# A target band gap among crystals of space group P-3m1

Which of 9 crystals of space group P-3m1 has a band gap of 3.05 eV, within 0.10 eV? To find out, we calculate the band gap with PBE in CP2K 2026.2, one candidate at a time.

Before starting, it helps to look at the formation energy of the candidates, which earlier calculations have already provided.

| candidate | formation energy (eV/atom) |
|---|---|
| TaCrWC | 0.035 |
| SiSn | 0.223 |
| Cs4TaBiCl12 | -1.695 |
| Ni2Bi3 | 0.211 |
| LaScO3 | -3.255 |
| MgSnPb4Te6 | -0.487 |
| TlAu3O2 | -0.077 |
| CsK2ScV2O8 | -2.579 |
| HfCrN2 | -1.008 |

To choose among the candidates, we relied on a trend seen in earlier results for crystals of space group P-3m1: a higher formation energy mostly goes with a smaller band gap.

First we calculate Ni2Bi3, which gives 0.00 eV. We need to bring the value up, so the next crystal should have a lower formation energy. We pick CsK2ScV2O8 (-2.579 eV/atom) and get 3.04 eV. This is the crystal we were looking for, so the search ends here after two runs.